**A crystal with the target mean nearest-neighbour distance among crystals that contain titanium**

I looked for a crystal among 12 crystals that contain titanium whose mean nearest-neighbour distance is 2.139 Å, allowing 0.030 Å either way, using PBEsol in VASP on one candidate at a time. For each candidate the table gives the known mean atomic mass.

```
candidate,mean atomic mass (u)
Ti2CuRu (P4mm),65.1
HfTi2Si3O12 (P1),30.6
HfTiPb2O6 (P4/m),73.7
Ca4TiRuO8 (Cmmm),31.2
HfTiRu2N2 (Pm),76.1
TiGe3O8 (Immm),32.8
TiAl2W (Cmmm),71.4
TiAgSi2 (P4/nmm),53.0
Ti2MnNiO6 (R3),30.5
SrTiN2 (P4/nmm),40.9
Ti2Cr2CuAgS8 (Imm2),44.8
TiNbN2 (P-3m1),42.2
```

I rely on a trend seen in earlier results for crystals that contain titanium: those with a higher mean atomic mass mostly have a larger mean nearest-neighbour distance.

The first candidate is HfTi2Si3O12, and its mean nearest-neighbour distance comes out as 1.681 Å. The result is too low. Next is Ti2CuRu, whose mean atomic mass is higher at 65.1 u, and it gives 2.563 Å. Drawing a straight line through the two most recent results, the target corresponds to a mean atomic mass of roughly 48.5 u. Of the candidates left, Ti2Cr2CuAgS8 (44.8 u) is nearest, and its result is 2.318 Å. That is too high, so I take a crystal with a lower mean atomic mass: TiGe3O8, with 32.8 u. It gives 1.894 Å. Going by a straight line through the last two results, the target lies near a mean atomic mass of 39.7 u. The closest remaining candidate is SrTiN2, at 40.9 u, which gives 2.068 Å. The last two results define a straight line that reaches the target at a mean atomic mass of about 44.2 u. Of the candidates not yet calculated, TiNbN2 (42.2 u) is closest, and its result is 2.153 Å. This is the crystal I was looking for.